Finding the pressure at which H4C4NO (C2/c) reaches the wanted band gap

This report tracks a search for the pressure that brings the band gap of H4C4NO (C2/c) to 2.493 eV within 0.010 eV, using OFR2 in VASP. Before these calculations, all structures had been relaxed with r2SCAN+D3(BJ). Runs are possible only at 0, 1.5, 3 and 4.5 GPa.

At 1.5 GPa, the first run gives 2.381 eV. Too low. One point gives no direction, so the second run is at 0 GPa, giving 2.496 eV. This is within tolerance of the target, so the search ends.